## Finding the pressure at which TiSnN2 (R-3m) reaches a chosen volume per atom

At what pressure does the volume per atom of TiSnN2 (R-3m) come to 11.263 Å³, within 0.050 Å³? Calculations with PBEsol in Quantum ESPRESSO will settle this. The calculations are limited to a fixed set of settings, namely 0, 5, 10 and 15 GPa, and no values in between are available.

Starting at 0 GPa, we find 12.033 Å³. The value so far is too high. Since pressure lowers the volume per atom, the next setting should lie on the side this indicates, and so we take 10 GPa, which gives 11.413 Å³. Since the change went the right way but not far enough, the next run is at 15 GPa. It gives 11.150 Å³. No available setting meets the tolerance. The target of 11.263 Å³ lies between the results for the neighbouring settings 10 GPa and 15 GPa, yet both miss it by too much. The nearest is 15 GPa, with 11.150 Å³, and linear interpolation places the target at roughly 12.9 GPa.

In order of execution, the runs discussed so far are summarised below.

```
pressure (GPa),volume per atom (Å³)
0,12.033
10,11.413
15,11.150
```